The aim is to identify, among 14 cadmium-doped crystals, one with a change in volume per atom of −0.8 % within 0.1 %. The candidates are calculated one after the other with PBE in the unnamed plane-wave code. For each candidate, the distance to the site's neighbours has already been calculated. The values are given below.

```
candidate	crystal structure	defect	mean distance to neighbours (Å)
Cr4AlCuS8	F-43m	Cd-doped, cell of 28 atoms	2.62
NaMnO2	P2/c	Cd-doped, cell of 32 atoms	2.37
In3SbAs2	Pm	Cd-doped, cell of 24 atoms	2.71
In3Ni2	P-3m1	Cd-doped, cell of 30 atoms	2.71
AlGaFeCo	P4mm	Cd-doped, cell of 32 atoms	2.58
Sn4As3	R-3m	Cd-doped, cell of 28 atoms	2.82
Ga3InSb4	Cm	Cd-doped, cell of 32 atoms	2.79
AlAgSe2	I2_12_12_1	Cd-doped, −1.5% biaxial strain in the (100) plane, cell of 32 atoms	2.74
Be2Al3GaO8	Pm	Cd-doped, cell of 42 atoms	2.11
Mg2ZnAg	Heusler	Cd-doped, cell of 32 atoms	2.94
TlBiTe2	R-3m	Cd-doped, cell of 28 atoms	3.29
HfZn2SnO6	R3	Cd-doped, cell of 40 atoms	2.18
Sc3GaO6	R-3	Cd-doped, cell of 40 atoms	2.25
In2Te2S	Cm	Cd-doped, cell of 30 atoms	2.77
```

In earlier results for cadmium-doped crystals, the change in volume per atom mostly falls as the distance to the site's neighbours rises, a larger distance to the site's neighbours going with a smaller change in volume per atom. This trend guides the selection.

A value of 1.3 % results for Cd-doped NaMnO2, the first candidate. The value is too high. The next candidate is therefore Cd-doped Sn4As3, whose distance to the site's neighbours is larger, at 2.82 Å, and for which −1.0 % is obtained. From a straight line through the two most recent results, a distance to the site's neighbours of about 2.78 Å is expected to meet the target. The next candidate is Cd-doped In2Te2S, whose distance to the site's neighbours of 2.77 Å comes closest, and the result is −0.8 %. With this, the crystal that was sought has been found.